## Maximum zone-centre phonon frequency without LO shift across crystals of space group Pm that contain oxygen

Question: which of 12 crystals of space group Pm that contain oxygen has a maximum zone-centre phonon frequency without LO shift of 398.70 cm⁻¹, within 90.00 cm⁻¹? We calculate the maximum zone-centre phonon frequency without LO shift one candidate at a time, using MACE-MPA-0 in MACE. We already have mean nearest-neighbour distances for all candidates from earlier calculations. They are listed below.

```
candidate,mean nearest-neighbour distance (Å)
TaBiSb2O10,1.976
Y2SiGeO7,1.787
Mg3CdHg4O8,2.087
Zn2CdSnO4,2.061
Si2SnPbO8,1.891
BaSrZr2O6,2.239
Zn2CdGeO4,2.000
Rb2Y2S3O,2.703
Ba2Sc4ZrTiO12,2.107
TiInH2O4,1.440
LuYAl2O6,1.939
CuSiH2O4,1.369
```

We pick candidates using earlier results for crystals of space group Pm that contain oxygen. In that group, a larger mean nearest-neighbour distance mostly means a lower maximum zone-centre phonon frequency without LO shift. First up is Mg3CdHg4O8, with a maximum zone-centre phonon frequency without LO shift of 564.61 cm⁻¹. Too high. We move to a larger mean nearest-neighbour distance and try Ba2Sc4ZrTiO12 (2.107 Å). The result is 656.67 cm⁻¹. Ba2Sc4ZrTiO12 went the wrong way. The mean nearest-neighbour distance alone does not decide the outcome. Since the value is too high, we look for a larger mean nearest-neighbour distance. BaSrZr2O6 has 2.239 Å. It gives 746.71 cm⁻¹. The result for BaSrZr2O6 moved away from the target, against the rule of thumb. So the mean nearest-neighbour distance is not all that matters. Since the value is too high, we look for a larger mean nearest-neighbour distance. Rb2Y2S3O has 2.703 Å. It gives 363.86 cm⁻¹. This crystal meets the target of 398.70 cm⁻¹ within the tolerance. We stop here, after four runs.